At which biaxial strain in the (001) plane does the mean nearest-neighbour distance of BaSnO2 (P4mm) reach 2.3077 Å, within 0.0010 Å? Calculations with r2SCAN in VASP 6.6.1 answer this. The available settings are limited to -2.25, -1.5, -0.75 and 0 %.

Starting at 0 % gives 2.3244 Å. The current value is too high. It is known that stretching a crystal usually moves its atoms apart. The next setting is therefore -1.5 %, giving 2.3074 Å. This meets the target within the tolerance. The search ends after two runs. An interpolation between runs gives about -1.474 % for exactly 2.3077 Å.